Which of 10 crystals that contain tantalum has an elastic constant C11 of 384 GPa, within 10 GPa? The elastic constant C11 is calculated with r2SCAN+rVV10 in VASP, one candidate at a time.

The following table gives the volume per atom for every candidate, taken from earlier calculations.

```json
[
  {"candidate": "KTaSe3", "structure": "cubic perovskite", "volume per atom (Å³)": 26.017},
  {"candidate": "KTaS3", "structure": "cubic perovskite", "volume per atom (Å³)": 22.518},
  {"candidate": "KTaO3", "structure": "cubic perovskite", "volume per atom (Å³)": 12.682},
  {"candidate": "TaRu3", "structure": "Cu3Au type", "volume per atom (Å³)": 14.486},
  {"candidate": "TaSi2", "structure": "P6_222", "volume per atom (Å³)": 14.376},
  {"candidate": "TaFeSb", "structure": "half-Heusler", "volume per atom (Å³)": 17.165},
  {"candidate": "TaB2", "structure": "P6/mmm", "volume per atom (Å³)": 9.116},
  {"candidate": "TaAlRu2", "structure": "Heusler", "volume per atom (Å³)": 14.477},
  {"candidate": "Ta4GeC3", "structure": "P-43m", "volume per atom (Å³)": 16.105},
  {"candidate": "TaSi2", "structure": "I4/mmm", "volume per atom (Å³)": 14.470}
]
```

Among crystals that contain tantalum, previous calculations indicate that a larger volume per atom usually goes with a lower elastic constant C11. This trend informs which candidate to examine next.

The search starts with TaSi2 (I4/mmm), which gives 294 GPa. The last result lies below the target, which points to a crystal with a smaller volume per atom. KTaO3, at 12.682 Å³, produces 473 GPa. The target should lie near a volume per atom of 13.571 Å³, by a straight line through the last two results. TaSi2 (P6_222) has 14.376 Å³, the nearest value left. The calculation gives 388 GPa. This crystal is therefore the one sought, and the search ends here.